Finding the biaxial strain in the (110) plane that gives SiGeO4 (I-4) the wanted minimum direct gap

The aim here is to find the biaxial strain in the (110) plane at which SiGeO4 (I-4) has a minimum direct gap of 4.42 eV, within 0.01 eV. The calculations use LDA in VASP. The crystal structures were relaxed with PBE before these calculations. Runs exist for -1.5, -0.75, 0, +0.75 and +1.5 % and for no other settings.

At 0 %, the first result is 4.39 eV. That is too low, and one run doesn't show which way to go, so a second run follows at -1.5 %. It gives 4.45 eV.

Drawing a straight line through the last two results puts the target near -0.75 %. The nearest setting we can use is -0.75 %, with a result of 4.42 eV. That counts as a match for the target, and the search ends here after three runs.